## Finding the thickness of a film with (100) faces that gives In3SbAsP (Imm2) a chosen minimum direct gap

We want to know at which thickness of a film with (100) faces the minimum direct gap of In3SbAsP (Imm2) reaches 1.00 eV, within 0.03 eV. We answer this with PBEsol calculations in GPAW 26.7.0. Before these calculations, all structures were relaxed with a different method, PBE. Runs are available at 4.4, 6.6, 8.9 and 11.1 Å and at no other settings.

Starting at 8.9 Å, we get a result of 0.60 eV. That is below the target. To learn which way to go we need a second point, and at 4.4 Å the result is 1.01 eV. This is within the tolerance, so the search is complete.